Goal: find, among 11 crystals of space group P3m1 that contain sulfur, a crystal whose band gap is 2.2 eV within 0.1 eV. Calculations use LDA in Quantum ESPRESSO 7.5, one candidate at a time.

Known formation energies of the candidates, taken from earlier calculations:

```json
[
  {"candidate": "MgZn5S6", "formation energy (eV/atom)": -0.99},
  {"candidate": "Zn4SeS3", "formation energy (eV/atom)": -0.82},
  {"candidate": "Hg8Te4SeS3", "formation energy (eV/atom)": -0.12},
  {"candidate": "ReWSeS3", "formation energy (eV/atom)": -0.67},
  {"candidate": "Ge3TeSeS", "formation energy (eV/atom)": -0.21},
  {"candidate": "Pt2Se3S", "formation energy (eV/atom)": -0.45},
  {"candidate": "Zn2SeS", "formation energy (eV/atom)": -0.76},
  {"candidate": "In4Se3S", "formation energy (eV/atom)": -0.50},
  {"candidate": "Al4Se3S", "formation energy (eV/atom)": -0.74},
  {"candidate": "BaHfS3", "formation energy (eV/atom)": -1.74},
  {"candidate": "ZnHgTeS", "formation energy (eV/atom)": -0.35}
]
```

Previous data on crystals of space group P3m1 that contain sulfur link a higher formation energy to a smaller band gap in most cases, and that steers which candidate comes next. The search starts with Hg8Te4SeS3, whose band gap comes out at 0.0 eV. Too low. Next is MgZn5S6, which has a lower formation energy (-0.99 eV/atom), giving 2.2 eV. That matches the target within tolerance, and the search ends with this crystal.